Runs with r2SCAN in GPAW are used to pin down the biaxial strain in the (10-10) plane at which the density of SrGaGeH (P3m1) equals 5.133 g/cm³, to within 0.020 g/cm³. Worth bearing in mind that runs are limited to -2, -1, 0, +1 and +2 %.

A first calculation at +2 % comes out at 4.827 g/cm³. Because stretching a crystal usually lowers its density, and the current value is too low, +1 % is the setting to try next. It gives 4.902 g/cm³. By a linear estimate the target sits at about -2.1 %, so the next run is at the nearest available setting, -2 %. Result: 5.138 g/cm³. That is within the tolerance of the target, so the search stops here after three runs.